A target longitudinal speed of sound among crystals of two elements

We search 13 crystals of two elements for one with a longitudinal speed of sound of 3.33 km/s, within 0.10 km/s. One candidate at a time is calculated with CHGNet 0.3.0 in the chgnet package.

Each candidate's volume per atom is known from earlier calculations. The values are:

| candidate | volume per atom (Å³) |
|---|---|
| Ni3Sb (Cu3Au type) | 12.919 |
| GaP (wurtzite) | 20.821 |
| Fe3Ge (Cu3Au type) | 11.674 |
| TaAu (P4/mmm) | 17.702 |
| LaPb3 (Cu3Au type) | 30.902 |
| LaSb (rock salt) | 34.797 |
| In2O3 (R-3c) | 13.257 |
| Si2Ge (P3m1) | 21.456 |
| Gd2O3 (R-3c) | 15.587 |
| Ru3Mo (Cu3Au type) | 14.390 |
| SiO2 (P3_221) | 13.823 |
| MgZr3 (Cu3Au type) | 22.560 |
| GeSe (rock salt) | 22.739 |

Earlier results for crystals of two elements show that those with a larger volume per atom mostly have a lower longitudinal speed of sound. This rule guides the choice of the next candidate.

The first candidate is Fe3Ge. Its longitudinal speed of sound comes out as 3.94 km/s. The result is above the target. The next choice is a crystal with a larger volume per atom: Gd2O3, at 15.587 Å³. It gives 4.81 km/s. Here the rule of thumb fails. The result for Gd2O3 moved away from the target, so the volume per atom is not the whole story. We keep searching. To lower the result, we choose a larger volume per atom. The candidate MgZr3 (22.560 Å³) gives 3.97 km/s. To lower the result, we choose a larger volume per atom. The candidate GeSe (22.739 Å³) gives 3.38 km/s. No further crystals need to be checked, because this result is within the tolerance. This crystal is the one that was looked for.